## A search among crystals of space group P1 for a given Debye temperature

A Debye temperature of 817 K, within 20 K, is to be found among 13 crystals of space group P1. Calculations with PET-OMat-S+D3(BJ) in UPET 0.3.1 are carried out for one candidate at a time.

For each candidate, the volume per atom has already been calculated. The values are given below.

```
candidate	volume per atom (Å³)
TaV3O10	10.880
Cd2GeSnAsP3	24.430
AlGa2In3As6	25.572
ZnCd8Hg3Se10S2	27.760
Mg5Zn3Te2Se6	26.191
Zr3Si6Ge3N16	12.373
Mg2Cd2HgTe2Se3	30.134
Rb2Au2ICl5	31.080
In4Cu4TeSe3S4	23.096
GaIn3S6	24.756
ScAl2Ga2N5	9.397
Cd2GeSnP4	23.844
ScAlGa2In2N6	13.030
```

Earlier results for crystals of space group P1 show that those with a larger volume per atom mostly have a lower Debye temperature. This is used to guide the choice of candidates. For the first candidate, ZnCd8Hg3Se10S2, the calculation gives 172 K. A crystal with a smaller volume per atom is needed because the last value is too low. The choice falls on TaV3O10 (volume per atom 10.880 Å³), which gives 530 K. To raise the result, a crystal with a smaller volume per atom is required, and ScAl2Ga2N5, with 9.397 Å³, is selected. It gives 824 K. Since this value lies within the tolerance, the crystal is identified as the one that was sought, three runs having been made in all.